Goal: among 16 crystals that contain niobium, one with a longitudinal speed of sound of 4.965 km/s, within 0.080 km/s. Candidates run one by one with PET-OMAD-S in UPET 0.3.1. Mean atomic mass, already known, for each candidate:

| candidate | structure | mean atomic mass (u) |
|---|---|---|
| NbIr | P4/mmm | 142.6 |
| NbCoSb | half-Heusler | 91.2 |
| TaNbCN | P4/mmm | 75.0 |
| Hf3NbN4 | C2/m | 85.6 |
| NbGe2 | I4/mmm | 79.4 |
| Nb3V3GaGe | R3 | 71.7 |
| NbPtSi2 | Pmmm | 86.0 |
| HfNb2Si6 | C222 | 59.2 |
| ZrNbW | Imma | 122.7 |
| NbW4 | I4/mmm | 165.7 |
| NbMoSi4 | C2/m | 50.2 |
| TaNbC2 | P-4m2 | 74.5 |
| Li2NbF6 | P-31m | 24.5 |
| NbRhGe | half-Heusler | 89.5 |
| TaNbCN | R-3m | 75.0 |
| HfNb3Si4 | Pm | 71.2 |

Earlier results for crystals that contain niobium show that those with a higher mean atomic mass mostly have a lower longitudinal speed of sound. This guides the choice.

Beginning with ZrNbW, the result is 4.517 km/s. That is too low, so the next candidate has a lower mean atomic mass: NbCoSb, with 91.2 u. It gives 4.957 km/s. This is the crystal sought, found after two runs.